Determination of the strain along [100] under uniaxial stress that gives ReW2MoTe8 (Pm) a specified transverse strain

The search concerns ReW2MoTe8 (Pm) and asks which strain along [100] under uniaxial stress brings its transverse strain to 0.572 %, within 0.050 %. The answer is obtained from PBE+D3(BJ) calculations in VASP. Calculations are available only at -1.6, -0.8, +0.8 and +1.6 %.

The search begins at +1.6 %, where the result is -0.514 %. Because a crystal that is stretched in one direction usually shrinks across it, a value that is too low points to -0.8 % as the next setting. This run gives 0.288 %. A linear estimate from the last two runs places the target at about -1.65 %. The run is made at -1.6 %, the nearest available setting, and gives 0.584 %. This satisfies the tolerance. The search therefore ends, having required three runs in total.